## HfTi2GeO8 (P422): adjusting the pressure to set the change in volume per atom

The question is at which pressure the change in volume per atom of HfTi2GeO8 (P422) reaches -3.399 %, within 0.400 %. I answered it with PET-OMat-S calculations in UPET 0.3.1. Calculations can only be done at 5, 10, 15 and 20 GPa.

The first run, at 10 GPa, gives -4.384 %. The result lies below the target, so a second point is needed to find the direction. At 5 GPa the value is -2.312 %. Settings 5 GPa and 10 GPa are neighbours, and their results enclose -3.399 %. Neither is close enough. The nearest result is -4.384 %, from 10 GPa. Drawing a straight line between the two, the target would be reached near 7.6 GPa.